This part looks for a crystal among 11 crystals of space group P-1 whose formation energy is -0.91 eV/atom, with a tolerance of 0.08 eV/atom. Candidates are calculated one after the other with MACE-MPA-0, using MACE 0.3.16.

Earlier calculations give the mean nearest-neighbour distance for every candidate, as shown in the following table.

| candidate | mean nearest-neighbour distance (Å) |
|---|---|
| HfSi2GeO8 | 1.82 |
| LuGaAg2O4 | 2.07 |
| Sb4S5O5 | 2.17 |
| TiSi2GeO8 | 1.80 |
| ZrSi2GeO8 | 1.82 |
| YSc8InN10 | 2.23 |
| Ba2LaRuO6 | 2.19 |
| ZrHfCoP | 2.48 |
| ScTaO4 | 1.98 |
| Sc8GaInN10 | 2.22 |
| NiPd2PtSi4 | 2.39 |

Earlier results for crystals of space group P-1 show that those with a larger mean nearest-neighbour distance mostly also have a higher formation energy. This was used to guide the choice of candidates. The first calculation is for TiSi2GeO8 and gives -2.60 eV/atom. The value is too low. The next choice is therefore Sc8GaInN10, which has a larger mean nearest-neighbour distance of 2.22 Å, and its result is -1.52 eV/atom. The last two results give a straight line. The target lies at a mean nearest-neighbour distance of about 2.46 Å. Of the candidates left, ZrHfCoP is closest (2.48 Å). It gives -0.94 eV/atom. With this value inside the tolerance, this crystal is the one that was looked for.